The question is which of 12 crystals that contain aluminium has a bulk modulus of 70 GPa, within 6 GPa. The bulk modulus is calculated with PBEsol in VASP 6.6.1, one candidate at a time. Previously calculated values of the formation energy are shown below. Each row is one candidate.

```
candidate,formation energy (eV/atom)
Al2Ga3Sb4As (Imm2),-0.145
Al2GaBN4 (I-42m),-1.112
Sc2AlInN4 (R-3m),-1.263
AlGaIn3P5 (R3m),-0.289
AlGa2In2As5 (R3m),-0.263
Al3Co (Cu3Au type),-0.220
AlNiCu2 (P2/m),-0.252
AlGaO3 (Imma),-2.438
AlB2AsP2 (I-4m2),-0.169
Al2GaBAs4 (P-42m),-0.176
Al4GaAs3P2 (I-4m2),-0.447
ScAl3Ni2 (P-3m1),-0.535
```

Candidates are chosen with one trend in mind. In earlier results for crystals that contain aluminium, those with a higher formation energy mostly show a lower bulk modulus. The search starts with AlGa2In2As5. The result is 63 GPa. This is too low. So a crystal with a lower formation energy is next: AlGaIn3P5, with -0.289 eV/atom. It gives 73 GPa. This crystal reaches 70 GPa within the tolerance. The search stops here.